The question here is which share of In replaced by Ga brings the density of InAs (rock salt) to 6.573 g/cm³ within 0.030 g/cm³, and we address it with HSE06 in VASP. Because the runs could be performed only at 0, 25, 50, 75 and 100 %, the search for the wanted value is restricted to these settings.

We begin at 100 %, which yields 6.351 g/cm³.
With the first run at a limit of the range and its value too low, the search could move in one direction only. It turned next to 50 %, and the result was 6.589 g/cm³.
The value is therefore acceptable, and the search concludes after two runs in total.
Between the calculated points, a value of exactly 6.573 g/cm³ would correspond to about 53.4 %.